The question is at which strain along [0001] under uniaxial stress the volume per atom of KNbO3 (R3m) comes to 12.93 Å³ to within 0.02 Å³. It is answered by calculations with PET-MAD-S 1.6 in UPET. No setting other than -2, -1, 0, +1 and +2 % can be used in the runs.

An initial run at +2 % returns 13.26 Å³. At this stage the result is too high, and stretching a crystal usually gives it more volume. Setting +1 % is therefore run next. It gives 13.17 Å³. Estimate (straight line through the last two runs): about −1.7 %. Next run at −2 %, nearest available. Result: 12.94 Å³. With this result inside the tolerance, the search is concluded.